The goal is a volume per atom of 10.75 Å³ for NbN (WC type), give or take 0.02 Å³. The question is what pressure gets there. We use PBE calculations in VASP to find out. Runs were possible at a fixed set of settings only. These were 0, 2.5, 5 and 10 GPa.

A first calculation at 0 GPa gives 10.93 Å³. The current value is too high. Here the physics helps, since pressure lowers the volume per atom. The next setting is therefore 5 GPa. It gives 10.76 Å³. The target is reached, and the search ends after two runs.